**Identifying a crystal with a prescribed band gap among crystals that contain tin**

Which of 12 crystals that contain tin has a band gap of 1.346 eV, within a tolerance of 0.100 eV? To answer this, the band gap of individual candidates is calculated in turn with r2SCAN in VASP 6.6.1. Prior to these calculations, the crystal structures were relaxed with PBE. The table below gives the mean atomic mass of the candidates, known before the search begins.

```
candidate   structure  mean atomic mass (u)
Ge7Sn            Pmm2                  78.4
Zn6SnPbO2       Fm-3m                  75.0
CdSiGeSnO7         P1                  40.3
KSn3P3           Pnma                  69.7
Ti3SnO8           R-3                  32.5
Mn6GeSnC2      P4/mmm                  54.5
NiCuSn         I4/mmm                  80.3
Mg4SiSnO8       F-43m                  26.6
Si2GeSnO8        Cmm2                  31.3
HfSnO4         P2_1/c                  60.2
SnSiO4         I4_1md                  35.1
HfCd4SnO8        P2/m                  62.5
```

As earlier results for crystals that contain tin show, those with a higher mean atomic mass mostly have a smaller band gap, and this relationship informs the order in which candidates are examined. Starting with NiCuSn, the calculated band gap is 0.000 eV. This value is too low, so a crystal with a lower mean atomic mass is considered next: HfSnO4, whose mean atomic mass is 60.2 u. It gives 3.003 eV. The straight line defined by the last two results reaches the target at a mean atomic mass of approximately 71.3 u. The next calculation is therefore made for KSn3P3, whose mean atomic mass of 69.7 u is closest, and gives 1.337 eV. With this result, the crystal sought has been found, the target of 1.346 eV having been met after three runs.